## Zr2Pb4Sb2O13 (Imm2): adjusting the strain along [100] under uniaxial stress to match a given density

The task: find the strain along [100] under uniaxial stress at which Zr2Pb4Sb2O13 (Imm2) has a density of 8.07 g/cm³, give or take 0.01 g/cm³. Each trial is an r2SCAN calculation run in VASP 6.6.1. For this exercise, a calculation can be done at -3.6, -2.4, -1.2 and 0 %, but not in between or beyond these values.

We start at -2.4 %. The result is 8.03 g/cm³.

The current value is too low, and stretching a crystal usually lowers its density. Both together point to -3.6 % as the next setting. Running it gives 8.07 g/cm³. That is close enough to the target of 8.07 g/cm³, and we can stop.